Which share of Cd replaced by Zn gives Cd4Te2SeS (Pmm2) the Young's modulus we want?

At which share of Cd replaced by Zn does the Young's modulus of Cd4Te2SeS (Pmm2) reach 38.70 GPa, within 1.00 GPa? I answer this with MACE-MPA-0 calculations in MACE 0.3.16. For this exercise, runs are possible at 0, 25, 50, 75 and 100 % only.

My first run, at 0 %, gives 36.16 GPa. Because the first setting was already the last one available in its direction, a value that is too low leaves me with one side to search. I pick 25 % and obtain 41.58 GPa. I have to stop without a setting that fits. 0 % and 25 % sit next to each other and bracket 38.70 GPa, but each result is outside the tolerance. Of the two, 0 % comes closest at 36.16 GPa. On a straight line between them, the target would be met at about 12 %.